The minimum direct gap of ZnTe (wurtzite) as a function of strain along [0001] under uniaxial stress

For ZnTe (wurtzite), we want the strain along [0001] under uniaxial stress at which its minimum direct gap equals 2.138 eV within 0.009 eV. Runs with HSE06 in VASP settle this. The calculations start from structures that had already been relaxed with PBEsol. Calculations were possible only at 0, +0.8, +1.6 and +2.4 %.

At +0.8 %, the first calculation gives 2.267 eV. The value is above the target. With only one run we cannot tell which direction helps, so we try +1.6 % as well, which gives 2.203 eV. A straight line through the last two runs reaches the target at about +2.41 %. The nearest available setting is +2.4 %, which gives 2.137 eV. With this result inside the tolerance, we can stop the search.